The aim of this series of runs is to find the strain along [001] under uniaxial stress at which the volume per atom of BaTe (rock salt) reaches 44.719 Å³, within 0.040 Å³. Each run is an r2SCAN calculation in GPAW. Because runs are possible only at -0.75, 0, +0.75 and +1.5 %, any setting outside this list lies beyond what the data set can address.

The search begins at 0 %, where the result is 44.212 Å³. The value so far was too low, and since stretching a crystal usually gives it more volume, the search moved to +0.75 %, which gave 44.469 Å³. Drawing a straight line through the two most recent results puts the target at about +1.48 %. The closest setting that can be used is +1.5 %, which gives 44.726 Å³. With this the search was complete, since the result is within the tolerance.